## A crystal with a chosen volume per atom, picked from crystals that contain bismuth

This entry searches 13 crystals that contain bismuth for one with a volume per atom of 16.5 Å³, within 0.8 Å³. Candidates are calculated one by one with PET-OMAD-S in UPET 0.3.1. Known mean atomic mass for each candidate:

```
candidate           mean atomic mass (u)
Zr3Bi (P6_3/mmc)                     121
Ba4BiSb (P4/mmm)                     147
Pt2Bi3As (P2_1)                      182
PtBiSe (P2_13)                       161
BiSe3 (P4/mmm)                       111
NaBiSe2 (R-3m)                        97
Li3BiTe4 (I-42m)                      93
Li2AgBi (F-43m)                       83
BaBi3 (Cu3Au type)                   191
GaBi (zinc blende)                   139
TiAlBi2O6 (I4/m)                      59
SrBiAsS6 (P312)                       63
BiF3 (Fm-3m)                          66
```

Trend for crystals that contain bismuth: higher mean atomic mass, mostly larger volume per atom. Used to guide the search.

Starting with GaBi gives a volume per atom of 31.6 Å³. That is too high. So the next candidate has a lower mean atomic mass: TiAlBi2O6, with 59 u. It gives 11.4 Å³. The last two results, joined by a straight line, point to a mean atomic mass of about 79 u. Li2AgBi, at 83 u, is the closest left. It gives 19.0 Å³. By a straight line through the two latest results, the target lies near a mean atomic mass of 75 u. BiF3 is closest among the rest, at 66 u, and gives 11.5 Å³. No match found. Going by the results so far and the search rule, the wanted crystal should have a mean atomic mass from 66 u to 83 u. No untried candidate has a mean atomic mass in this range. The closest result was 19.0 Å³, for Li2AgBi.